Screening crystals that contain vanadium for a given Young's modulus

The search looks among 10 crystals that contain vanadium for one with a Young's modulus of 341.34 GPa, within 9.00 GPa. Each candidate is calculated in turn with MACE-MPA-0 in MACE 0.3.16.

The formation energy of every candidate is known from earlier calculations. It is listed in the following table.

<table>
<tr><th>candidate</th><th>formation energy (eV/atom)</th></tr>
<tr><td>VCoNiSi3 (R3m)</td><td>-0.3826</td></tr>
<tr><td>VCo6Si6 (P6/mmm)</td><td>-0.4567</td></tr>
<tr><td>VMoN2 (R-3m)</td><td>-0.6012</td></tr>
<tr><td>VCdN2 (R-3m)</td><td>-0.2577</td></tr>
<tr><td>Zr2V3Mn (R-3m)</td><td>-0.0919</td></tr>
<tr><td>TaV2CN2 (Amm2)</td><td>-0.7140</td></tr>
<tr><td>V6AuSi (Pm-3)</td><td>-0.2470</td></tr>
<tr><td>V2Mo (cubic Laves)</td><td>0.0078</td></tr>
<tr><td>TaNbVC3 (P3m1)</td><td>-0.5047</td></tr>
<tr><td>V6PdPt (Pm-3)</td><td>-0.2824</td></tr>
</table>

In crystals that contain vanadium, the formation energy and the Young's modulus mostly move in opposite directions, as earlier results show. Those with a higher formation energy thus tend to have a lower Young's modulus. This guided the search.

1. First, VCdN2 is tried. It gives a Young's modulus of 125.65 GPa.
2. The value is too low. The search moves to a lower formation energy. TaV2CN2, with -0.7140 eV/atom, gives 343.77 GPa.

The crystal meets the condition. The search took two runs.